Candidates: 12 crystals that contain lead. Wanted: a minimum direct gap of 3.8 eV, tolerance 0.1 eV. The minimum direct gap is computed candidate by candidate with r2SCAN+rVV10 in the unnamed plane-wave code. Table of formation energies, one per candidate, from earlier calculations:

```
candidate	structure	formation energy (eV/atom)
ZrTiPb2O6	I4/m	-2.67
SnPbBr4	P4/nmm	-1.00
MgPbO3	R3c	-1.85
Hf3SnPb2O9	P-3m1	-2.72
SiPbTeC	R3m	0.58
MgCdPb2O4	I4mm	-1.42
WPbSe4	I4_1/a	-0.30
SrZr2PbO6	Pmm2	-3.19
Pb2SeS	P4/nmm	-0.70
HfPbO3	cubic perovskite	-2.78
CaPbO3	R-3	-2.02
Ba2TiPbO6	P4mm	-2.74
```

For crystals that contain lead, earlier results link formation energy and minimum direct gap. A higher formation energy mostly means a smaller minimum direct gap. The next candidate is chosen on that basis. The search starts with HfPbO3, which gives 2.9 eV. Too low. So the next pick has a lower formation energy. SrZr2PbO6, with -3.19 eV/atom, gives 3.9 eV. With 3.9 eV, SrZr2PbO6 meets the target. Two runs were needed.